## Which of the crystals that contain oxygen has the desired elastic constant C11?

The task is to find, among 14 crystals that contain oxygen, a crystal with an elastic constant C11 of 245.20 GPa, give or take 9.00 GPa. Calculations with PBE, carried out in GPAW 26.7.0, are made for one candidate after another. Before the search begins, it helps to recall the volume per atom of each candidate, which earlier calculations have already provided. These values are given in the following table.

| candidate | structure | volume per atom (Å³) |
|---|---|---|
| Sr4As2O | I4/mmm | 28.0 |
| Ca3CO | Pm-3m | 18.7 |
| ScAsO4 | I-4 | 23.0 |
| SiPbO4 | F-43m | 24.8 |
| CaO | rock salt | 14.2 |
| SnSiO4 | F-43m | 22.9 |
| Ta2Zn2O7 | Fd-3m | 12.4 |
| LaTiBiO6 | P312 | 14.7 |
| SrMoGeO6 | P312 | 13.8 |
| AlAsO3 | R3m | 11.7 |
| MnAs2O6 | P-31m | 10.9 |
| K2NbSbO6 | Fm-3m | 12.9 |
| CaSnO3 | cubic perovskite | 13.3 |
| SnPbO3 | cubic perovskite | 13.9 |

Earlier results for crystals that contain oxygen show that those with a larger volume per atom mostly have a lower elastic constant C11. This trend guides the choice of which candidate to try next. Our first calculation is for CaO, and it returns an elastic constant C11 of 200.86 GPa. Being below the target, the result points toward a smaller volume per atom, so we calculate AlAsO3 (11.7 Å³) and find 247.53 GPa. This crystal is therefore the one the search was looking for.